Finding the biaxial strain in the (11-20) plane that gives ZnS (P6_3mc) a wanted minimum direct gap

The task in this entry is to find the biaxial strain in the (11-20) plane at which the minimum direct gap of ZnS (P6_3mc) comes to 2.79 eV, with a tolerance of 0.01 eV. I use r2SCAN in VASP. I can only run calculations at the following settings: -2.4, -1.2, 0, +1.2 and +2.4 %.

A first calculation at 0 % yields 2.74 eV.

This lies too low, but from one point I cannot tell which way the setting should move. A second run at −1.2 % gives 2.77 eV.

On a straight line through the last two runs the target lies at about −2.0 %, so I go to −2.4 %, the nearest setting on offer. It gives 2.79 eV.

The result 2.79 eV at −2.4 % lies close enough to 2.79 eV, and I stop here, having made three runs.